This section describes a search for the pressure that brings the mean nearest-neighbour distance of Cs2BaPbCl6 (P4/mmm) to 3.01 Å, within 0.01 Å. All runs use MACE-MPA-0 in MACE 0.3.16. The set of admissible settings is restricted to 0, 2, 4 and 6 GPa.

Starting at 2 GPa, the value obtained is 3.07 Å. At this stage the result is too high. It is known that pressure usually brings the atoms closer together. The search therefore moves to 4 GPa, where the calculated value is 3.01 Å. The result matches the target within the tolerance, and the workflow stops after two runs.